The question is which of 14 crystals of four elements has an effective hole mass of 2.145 mₑ, within 0.070 mₑ. The effective hole mass is calculated for one candidate at a time with PBE+U in VASP.

Earlier calculations give the band gap for every candidate, listed below.

| candidate | structure | band gap (eV) |
|---|---|---|
| ZrTiSn2O6 | Fm-3m | 1.810 |
| BaZrAl2O6 | R32 | 3.049 |
| Hf2TiSiO8 | I-4m2 | 3.908 |
| ZrTiPb2O6 | Fm-3m | 2.506 |
| CuAg3SO | R3m | 0.709 |
| ZnPbSeS | P3m1 | 0.933 |
| LaBi2ClO4 | P4/mmm | 1.291 |
| Mg2SiSnO6 | R3 | 3.397 |
| BaAl2SnO6 | R32 | 0.308 |
| HfTiPb2O6 | P4mm | 2.454 |
| HfTiPb2O6 | R3m | 2.874 |
| V2MnCoAs2 | R3m | 0.616 |
| MgPb2SeS2 | P3m1 | 0.567 |
| InCuSeS | Cc | 0.319 |

Among crystals of four elements, the earlier results show a trend: a larger band gap mostly comes with a larger effective hole mass. This tells us where to look. Starting with MgPb2SeS2, the calculated effective hole mass is 0.223 mₑ. That is too low, so the next candidate should have a larger band gap: ZrTiPb2O6, with 2.506 eV. It gives 0.481 mₑ. Too low, so the next choice is Mg2SiSnO6, whose band gap is larger at 3.397 eV. The result is 2.124 mₑ. This crystal matches the target within tolerance, which ends the search.